The aim was to find the biaxial strain in the (0001) plane for which the in-plane stress of MgZn7Se2S6 (P3m1) equals −2.232 GPa within 0.400 GPa. All runs used PBEsol in GPAW. Calculations are available only at the following settings: -3, -1.5, +1.5 and +3 %.

The first run, at +1.5 %, gives 2.038 GPa. It is known that more stretching needs more tensile stress. As the value so far was too high, the search moved to −1.5 %, where the result was −2.218 GPa. The result is within the tolerance, so no further runs were required.